Calculations with PBEsol in VASP were used to find at which strain along [0001] under uniaxial stress the density of Ni2Ir3RuSi3 (P3m1) came to 11.58 g/cm³, within 0.01 g/cm³. No runs were possible at settings other than -3, -2, -1 and 0 %.

The first run, at 0 %, gave 11.53 g/cm³. At this point the result was too low. It is known that stretching a crystal usually lowers its density, so the search moved to -2 %. This gave 11.61 g/cm³. A straight line through the last two runs reached the target at about -1.3 %. The nearest available setting was -1 %, which gave 11.58 g/cm³. The result matched the target of 11.58 g/cm³ within the tolerance, and no further runs were made.